With rSCAN in VASP, the band gap of 11 crystals that contain lutetium is calculated in turn to find one within 0.20 eV of 5.34 eV. Before these calculations, all structures had been relaxed with r2SCAN.

Each candidate comes with a known mean atomic mass, listed below.

| candidate | mean atomic mass (u) |
|---|---|
| LaLuBiP (R3m) | 138 |
| LuVS4 (I4_1/amd) | 59 |
| LuScSi2O7 (C2) | 35 |
| LuScTa2O8 (C2) | 59 |
| LuScTa2O8 (Cm) | 59 |
| LuYSi2O7 (C2) | 39 |
| Lu2MgO4 (I4/mmm) | 63 |
| LaLuO3 (P3m1) | 72 |
| LuAlO3 (Cm) | 50 |
| LuTaO4 (C2/m) | 70 |
| LaLuBiAs (R3m) | 149 |

In earlier results for crystals that contain lutetium, mean atomic mass and band gap mostly move in opposite directions, a higher mean atomic mass coming with lower values of band gap. The next candidate is chosen accordingly.

For LaLuBiAs, the first candidate, the band gap is 0.00 eV. Too low. Moving to a lower mean atomic mass, the next candidate is LuAlO3 (50 u), which yields 2.86 eV. That is too low, so a crystal with a lower mean atomic mass comes next: LuScSi2O7, with 35 u. It gives 5.27 eV. This crystal is the one looked for, found after three runs.